Target: a formation energy of 0.128 eV/atom, within 0.030 eV/atom, among 13 crystals that contain rhenium. Each candidate is calculated in turn with rev-vdW-DF2 in Quantum ESPRESSO.

For guidance, the already known mean atomic mass of every candidate is tabulated below.

```
candidate   structure  mean atomic mass (u)
Re2Te3S          P3m1                   131
ReMo3S8          Imm2                    61
ReMoS4            R3m                    68
ReWS4            C2/m                    83
PtReTe2Se2         Pm                   132
NbReS4          P-6m2                    68
ReMoTe2Se2      P-6m2                   116
ReTeS           P-6m2                   115
Re2Se3S            Cm                   107
PtReS4           C2/m                    85
Re2W2Se7S        P3m1                   110
NbReTe3S         P3m1                   116
NbReW2Se8        Pmm2                   107
```

Among crystals that contain rhenium, a higher mean atomic mass has mostly gone with a higher formation energy in earlier results. The choice is guided by this. First candidate: NbReS4. Result: −0.835 eV/atom. To bring the result up, Re2Te3S is calculated next, with a higher mean atomic mass of 131 u. It gives 0.117 eV/atom. The crystal sought has been found.